Runs with r2SCAN in VASP 6.6.1 are to find the pressure at which the lattice parameter a of ZrTeH2O6 (R-3) is 4.6173 Å, within 0.0040 Å. Choice of setting is restricted to 0, 4, 8 and 16 GPa.

At 0 GPa the result is 4.6527 Å.

Pressure usually shortens the lattice parameters. With the value too high, this points to 4 GPa, which gives 4.6288 Å.

The last step helped but fell short, so 8 GPa is next, giving 4.6068 Å.

Between 4 GPa and 8 GPa the result crosses the target of 4.6173 Å, but both miss the tolerance, and there is no setting between them. Best result: 4.6068 Å, for 8 GPa. A straight line between the two reaches the target near 6.1 GPa.